Using UPET 0.3.1 with PET-OMAD-S, 16 crystals that contain lead are screened one at a time for a volume per atom of 12.201 Å³, within 0.800 Å³. Each candidate's mean atomic mass is available beforehand, as listed here.

```
candidate      structure  mean atomic mass (u)
ZnSnPbS3            I4mm                    81
ZnPbS2              R-3m                    84
PbBrCl           P-42_1m                   108
PbTiO3               R3m                    61
Nb6SnPb             Pm-3                   110
CsKPb2I6          P4/mmm                   135
Cs2CdPbBr3Cl3        R3m                    93
CaMoPb2O6          Fm-3m                    65
Pd2GePb           Pmn2_1                   123
Ni3Pb2S2            R-3m                    94
SiGe4SnPb2           I-4                   106
Mg2SnPbS4           Cmmm                    63
AuPdPb4             I422                   189
MgSn2PbTe4          Imma                   122
Cd3Pb9Te6SeS5         Cm                   134
Y6GaPbBC            P4mm                    83
```

For crystals that contain lead, earlier results link a higher mean atomic mass to a larger volume per atom in most cases. The choice of candidates follows that trend.

Starting with Cd3Pb9Te6SeS5 gives a volume per atom of 28.048 Å³. Too high. Moving to a lower mean atomic mass, the next candidate is ZnSnPbS3 (81 u), which gives 22.403 Å³. With the result too high, the search moves to Mg2SnPbS4, whose mean atomic mass is 63 u, a lower value. It yields 21.533 Å³. That is too high, so a crystal with a lower mean atomic mass is next: PbTiO3, with a mean atomic mass of 61 u. It gives 12.322 Å³. Target of 12.201 Å³ met. This crystal is the one the search was after.